### Finding the right biaxial strain in the (0001) plane for a chosen static permittivity in Al2S3 (R-3c)

The aim is to find the biaxial strain in the (0001) plane that gives Al2S3 (R-3c) a static permittivity of 14.8, within 0.2. This is worked out with a series of calculations using PBE in VASP. Only -3, -1.5, 0, +1.5 and +3 % are available as settings for the runs.

To begin with, a run at 0 % gives 15.8. The value is above the target, and it is not yet clear which way the setting should change. At -1.5 % the result is 15.1. The value is heading toward the target but falls short, so we push on to -3 %, which gives 14.7. This is close enough to the target of 14.8, and the search stops.

All of the runs mentioned so far are collected below, in the order they were done.

\begin{tabular}{lr}
\hline
strain (\%) & static relative permittivity \\
\hline
0 & 15.8 \\
-1.5 & 15.1 \\
-3 & 14.7 \\
\hline
\end{tabular}